Here we have 10 crystals of four elements, and we look for one with a minimum direct gap of 3.9 eV, within 0.1 eV. The minimum direct gap is calculated for one candidate at a time with revPBE in FLEUR. The crystal structures themselves come from an earlier relaxation with PBE, a separate method. For every candidate, the mean atomic mass is known in advance:

<table>
<tr><th>candidate</th><th>structure</th><th>mean atomic mass (u)</th></tr>
<tr><td>KLaSn2O6</td><td>P4/mmm</td><td>51.1</td></tr>
<tr><td>BaTiTe2H2</td><td>Pmm2</td><td>73.7</td></tr>
<tr><td>KLaHf2O6</td><td>Amm2</td><td>63.1</td></tr>
<tr><td>ScTaPb2O6</td><td>Fm-3m</td><td>73.6</td></tr>
<tr><td>YTlSeS</td><td>R3m</td><td>101.1</td></tr>
<tr><td>TaAlSn2O6</td><td>P4/mmm</td><td>54.1</td></tr>
<tr><td>Sr2ZrSnO6</td><td>I4/m</td><td>48.1</td></tr>
<tr><td>Ge2Sn2Te3Se</td><td>Cm</td><td>105.6</td></tr>
<tr><td>SrCuBiS3</td><td>Cmcm</td><td>76.1</td></tr>
<tr><td>KHf2BiO6</td><td>P4/mmm</td><td>70.1</td></tr>
</table>

Here is a helpful pattern from earlier results: among crystals of four elements, the minimum direct gap mostly falls as the mean atomic mass rises. So we let the mean atomic mass guide our choice.

Our first candidate, Ge2Sn2Te3Se, gives 0.5 eV.

We are below the target, which points to a lower mean atomic mass. The next candidate is KLaSn2O6, with a mean atomic mass of 51.1 u, and it gives 1.8 eV.

To bring the value up, we go to a crystal with a lower mean atomic mass: Sr2ZrSnO6, at 48.1 u. This gives 3.9 eV.

This crystal meets the target of 3.9 eV, so no more candidates need to be checked. In total the search took three runs.